Finding the pressure that gives LiAl (Fd-3m) a chosen volume per atom

Here the task is to find the pressure that brings the volume per atom of LiAl (Fd-3m) to 12.155 Å³, with a tolerance of 0.200 Å³. The runs are done with LDA in SIESTA 5.4.2. The runs I have available cover 0, 5, 10, 15 and 20 GPa and nothing in between.

My first calculation is at 0 GPa. It gives 15.326 Å³. So far the result is too high, and I know that pressure lowers the volume per atom. That points me to 10 GPa. It gives 13.298 Å³. The linear estimate from the last two runs is about 15.6 GPa. The nearest setting I can use is 15 GPa, and there I obtain 12.640 Å³. A straight line through the last two runs reaches the target at about 18.7 GPa. The nearest setting available is 20 GPa, which gives 12.103 Å³. That meets the target 12.155 Å³ within the tolerance, and I stop.